I searched for the biaxial strain in the (001) plane at which the calculated density of Nb4AsP3 (C2) equals 6.895 g/cm³ within 0.008 g/cm³. All runs used PET-OMAD-S in UPET 0.3.1. I could run the calculations only at the following settings: 0, +0.5, +1 and +1.5 %.

I began at 0 %, which gave 7.005 g/cm³.

The last result was too high, and because stretching a crystal usually lowers its density, the following run used +1 %. It returned 6.899 g/cm³.

With this value inside the tolerance, I ended the search, having made two runs.